## Screening of crystals that contain scandium for a chosen minimum direct gap

The question is which of 17 crystals that contain scandium has a minimum direct gap of 4.4 eV, within 0.1 eV. The minimum direct gap is calculated with PBE in CP2K 2026.2, one candidate at a time. Input data: the mean nearest-neighbour distance of each candidate, from earlier calculations.

```
candidate   structure  mean nearest-neighbour distance (Å)
LuScTaNbO8         P2                               1.9636
ScGaO3            R32                               2.0151
Sc2AlN3         P-3m1                               2.1723
ScFe2BiO6          R3                               2.0209
Y2ScAl2N5         R3m                               2.0349
ScGaO3            R3m                               2.0482
ScInS3       P6_3/mmc                               2.5533
Sc2HfGeO7          Cm                               1.8857
YScO3            P3m1                               2.1694
ScNbO4          I-4m2                               2.0085
ScBiO3           P3m1                               2.2221
ScGaAsN          P3m1                               2.1439
ScAl2Ga3N6       P3m1                               1.9547
Sc4GeO8          C2/m                               1.9910
MgSc2O4        I4/mmm                               1.8917
Sc2Al3InN6       C2/m                               2.1554
LuScB2O6          R-3                               1.5532
```

The choice of candidates relies on earlier results for crystals that contain scandium. There, the minimum direct gap mostly falls as the mean nearest-neighbour distance rises. Those with a larger mean nearest-neighbour distance mostly have a smaller minimum direct gap.

Run 1: ScGaO3 (R32). Result: 3.7 eV. Since the value is too low, MgSc2O4 follows. Its mean nearest-neighbour distance of 1.8917 Å is smaller. The calculation gives 3.2 eV. With MgSc2O4, the value moved the wrong way. So the mean nearest-neighbour distance alone does not decide the outcome. Since the value is too low, LuScB2O6 follows. Its mean nearest-neighbour distance of 1.5532 Å is smaller. The calculation gives 4.4 eV. The condition is fulfilled by this crystal. No further candidates are examined.